The task is to find the number of layers at which B4PN3 (R-3m) has a band gap of 4.046 eV, within 0.030 eV. I use HSE06@PBE in GPAW 26.7.0 for the calculations. All calculations start from structures relaxed with another method, r2SCAN+D3(BJ). Keep in mind that the calculations cover just 1, 2, 3 and 5 layers. Values in between were not computed.

Starting at 1 layer, I obtain 4.395 eV. Too high on the first run, at a setting that cannot be pushed further: so the remaining candidates all lie on one side. The next run uses 2 layers and gives 4.044 eV. This is within the tolerance of the target, so I stop here after two runs.